The goal is a minimum direct gap of 2.647 eV, within 0.100 eV. We test 15 crystals of space group Imma one by one, using LDA in CP2K. For each candidate, the volume per atom is known from earlier calculations. The values are as follows.

| candidate | volume per atom (Å³) |
|---|---|
| MgAlGaO4 | 9.803 |
| CdTiO3 | 10.740 |
| Mg2SnO4 | 11.365 |
| MgScGaO4 | 10.964 |
| Si2Ge | 20.247 |
| TiHgO3 | 11.010 |
| YAlO3 | 9.749 |
| Ca3GeS | 27.111 |
| ZnCdSnO4 | 12.458 |
| Cd2SnO4 | 13.677 |
| GaInCdO4 | 12.415 |
| Zn2SnO4 | 11.268 |
| TiZnO3 | 9.809 |
| MgGaInO4 | 11.495 |
| MgTiO3 | 9.890 |

For crystals of space group Imma, volume per atom and minimum direct gap mostly move in opposite directions in earlier results. A larger volume per atom therefore suggests a smaller minimum direct gap.

The first candidate is Si2Ge. Its minimum direct gap comes out at 0.915 eV.

Since the value is too low, we try Cd2SnO4. Its volume per atom of 13.677 Å³ is smaller. The result is 0.243 eV.

For Cd2SnO4, the value went the wrong way. The volume per atom alone does not decide the result. We continue. Since the value is too low, we try YAlO3. Its volume per atom of 9.749 Å³ is smaller. The result is 4.334 eV.

A straight line gives about 11.369 Å³ for the volume per atom. Among the remaining crystals, Mg2SnO4 (11.365 Å³) is nearest. The result is 2.676 eV.

The tolerance is met. The search is complete after four runs.